For ZrTiN2O (Cm), the pressure giving a lattice parameter b of 3.13 Å, with a tolerance of 0.01 Å, was searched for. The calculations were carried out at the PBEsol level using VASP. The accessible settings are restricted to 0, 5, 10 and 20 GPa, and no runs are possible at any other value.

The first run, at 0 GPa, gave 3.18 Å. A value that is too high has been obtained up to this point. Since pressure usually shortens the lattice parameters, the setting 5 GPa is selected next, and the result is 3.15 Å.

A straight line through the last two runs reaches the target at about 8.3 GPa. The nearest available setting, 10 GPa, was used next and gave 3.13 Å. This lies within the tolerance, and the search is ended.